The question here is which share of Sc replaced by Mn gives ScS (rock salt) a lattice parameter a of 5.153 Å, within 0.003 Å. It is answered by a series of PET-OMat-S calculations in UPET. Calculations are available only at the settings 0, 25, 50 and 75 %.

Starting at 50 %, the calculation produces 5.179 Å. This is too high. A single run does not show which way the setting should move, so a second run is made at 75 %. It gives 5.153 Å. That result is within the tolerance, and the search is complete after two runs.